The task was to find the biaxial strain in the (001) plane that brought the density of AgP2 (P2_1/c) to 5.190 g/cm³, within 0.009 g/cm³. Each run was a PBEsol calculation done in VASP. We could only run calculations at -2, -1, 0, +1 and +2 %, so we limited the search to these settings.

We started at 0 % and got 5.146 g/cm³.

At this point the value was too low. We knew that stretching a crystal usually lowers its density, so we chose -1 % as the next setting, on the side that this pointed to. It gave 5.189 g/cm³.

That result fell within the tolerance of the target, and we ended the search after two runs.